This entry records a search among 9 crystals that contain indium for a Young's modulus of 77 GPa, within 5 GPa. I run PET-OMat-S in UPET 0.3.1 for one candidate at a time. Below is the formation energy of each candidate, taken from earlier calculations.

\begin{tabular}{lrr}
\hline
candidate & structure & formation energy (eV/atom) \\
\hline
Al3InBi3As & Cm & 0.00 \\
Y2Sc3In3N8 & Pm & -1.04 \\
ScGa3In2N6 & Cm & -0.48 \\
Al4In2As3P3 & Cm & -0.42 \\
InTlAsCl & Fmmm & -0.45 \\
In5Sb3As2 & R3m & -0.14 \\
AlGa2In2P5 & Cm & -0.37 \\
Al3InSb3As & Cm & -0.18 \\
Al2In4As5P & P1 & -0.32 \\
\hline
\end{tabular}

For crystals that contain indium, earlier results suggest that the Young's modulus is mostly lower when the formation energy is higher. I pick the next candidate with this in mind.

The first run, on Al4In2As3P3, gives 93 GPa.

To bring the value down I go to a higher formation energy: AlGa2In2P5 at −0.37 eV/atom gives 100 GPa.

AlGa2In2P5 did not behave as the rule of thumb predicts and moved the value away from the target. I conclude that the formation energy is not everything and continue. To bring the value down I go to a higher formation energy: Al2In4As5P at −0.32 eV/atom gives 77 GPa.

That matches the target of 77 GPa, so the search ends here after three runs.